We search 15 crystals that contain cerium for one with a volume per atom of 12.91 Å³, within 0.60 Å³. Each candidate is calculated separately with PET-OMat-S in UPET.

The mean atomic mass of each candidate is already known:

\begin{tabular}{lrr}
\hline
candidate & structure & mean atomic mass (u) \\
\hline
CeAg2As2 & P-3m1 & 101.1 \\
CeCdPd & P-62m & 119.6 \\
Ce3ZrO8 & C2/m & 53.3 \\
CeMg & CsCl type & 82.2 \\
CeAl3NiPd & P6\_3/mmc & 64.4 \\
Ba2CeMoS6 & P4/mmm & 70.3 \\
CeFeIrP2 & I-4m2 & 90.0 \\
CeAg2Si2 & I4/mmm & 82.4 \\
Ce2SnO6 & P-3m1 & 55.0 \\
Ce2FeRuSi2 & P-4m2 & 82.2 \\
CeFe4P12 & Im-3 & 43.2 \\
CeBiS2O & P4/nmm & 85.8 \\
CeZnAgAs2 & P3m1 & 92.6 \\
CeIn2As2 & P-3m1 & 103.9 \\
LaCeMg2 & Heusler & 81.9 \\
\hline
\end{tabular}

For crystals that contain cerium, those with a higher mean atomic mass mostly have a larger volume per atom. We use this to choose the next candidate. The first candidate is CeBiS2O. Its volume per atom comes out as 22.15 Å³. This is too high, so we pick a crystal with a lower mean atomic mass: Ce3ZrO8, at 53.3 u. It gives 12.97 Å³. This crystal fits, and the search is done after two runs.